## A target maximum atomic spin moment among films that contain platinum

The search covers 11 films that contain platinum and looks for a maximum atomic spin moment of 0.89 μB, allowing 0.08 μB. Candidates are calculated singly with PBE, using SIESTA. A prior relaxation with PBEsol provided the crystal structures on which these calculations are based. For each candidate, the density of states near the Fermi level is known from previous calculations. The values are as follows.

```
candidate,crystal structure,film,DOS within 0.2 eV of the Fermi level (states/eV per atom)
Ni6Pt(100),C2/m,10.0 Å,1.63
Co2Ni2Pt(11-20),R3m,3.9 Å,1.37
Fe3Pt(111),Cu3Au type,8.5 Å,1.13
NiPt(11-20),R-3m,9.4 Å,1.53
Co2PtIr(100),I-4m2,5.5 Å,1.73
Fe2NiPt(110),Pmmm,8.5 Å,0.83
CoNiPt(100),P4/nmm,3.9 Å,1.35
V2Ni3Pt3Si3Ge(110),–,"7 Å, V at the surface",0.82
CrPtTe4(10-10),P-3m1,13.7 Å,0.48
VPt3(111),Cu3Au type,8.9 Å,1.17
Ni2Pt(10-11),P-3m1,8.5 Å,1.55
```

Among films that contain platinum, earlier results show that those with a higher density of states near the Fermi level mostly have a smaller maximum atomic spin moment. This guides the choice of the next candidate.

The search starts with V2Ni3Pt3Si3Ge(110), and the calculation gives 1.39 μB. Since the result lies above the target, a crystal with a higher density of states near the Fermi level is taken next: Fe3Pt(111), at 1.13 states/eV per atom, which gives 2.89 μB. The result for Fe3Pt(111) moved away from the target, against the rule of thumb, which shows that density of states near the Fermi level is not all that matters. The search continues. With the last result too high, Ni6Pt(100) is chosen next for its higher density of states near the Fermi level of 1.63 states/eV per atom. Its calculation gives 0.76 μB. From the last two points, a linear estimate suggests a density of states near the Fermi level of roughly 1.60 states/eV per atom. The candidate nearest to this is Ni2Pt(10-11), with 1.55 states/eV per atom, and its result is 0.85 μB. Since the result lies within the tolerance around the target of 0.89 μB, this crystal is the one sought, and the search is complete.